The pressure at which the volume per atom of Y2AgO4 (I4/mmm) reaches 12.4 Å³, within 0.1 Å³, is sought. It is determined by calculations with PET-OMAD-S in UPET. No settings other than 0, 4, 8 and 16 GPa are available for runs.

The search is begun at 0 GPa, where 13.0 Å³ is found. Because pressure lowers the volume per atom, a value that is too high indicates on which side the search should continue. Accordingly, 4 GPa is tried next, and 12.7 Å³ is obtained. A linear estimate from the last two results places the target near 8.0 GPa. The closest setting available is 8 GPa, which yields 12.4 Å³. The target of 12.4 Å³ is thus reached within the tolerance, and the search ends here.

The following table lists every run mentioned in the preceding text, in the sequence in which the runs were made.

```
pressure (GPa)  volume per atom (Å³)
0                               13.0
4                               12.7
8                               12.4
```